We want the pressure at which ReSnTe2Se2 (Pm) has a lattice parameter a of 5.81 Å, give or take 0.01 Å. To find it we run rev-vdW-DF2 calculations with VASP 6.6.1. Keep in mind, though, that runs are possible at 0, 1.5, 3 and 4.5 GPa and nowhere in between.

First we try 0 GPa. That gives 5.94 Å.

What we have so far is too high. Physics helps here: pressure usually shortens the lattice parameters. Following that, the next setting is 1.5 GPa, and it gives 5.81 Å. That is close enough, and with two runs made the search is finished.